The question for CsLiAu2Cl6 (I-4m2) is at which pressure its density reaches 4.384 g/cm³, within 0.040 g/cm³. We are answering it with SevenNet-0 calculations in SevenNet 0.13.0. The available settings are 0, 1.5, 3 and 4.5 GPa, and nothing in between can be run.

Starting from 0 GPa, we get 4.046 g/cm³. So far the result is too low. Since pressure raises the density, we moved to 1.5 GPa next, and that gave 4.382 g/cm³. With that inside the tolerance, we can stop. The search used two runs altogether.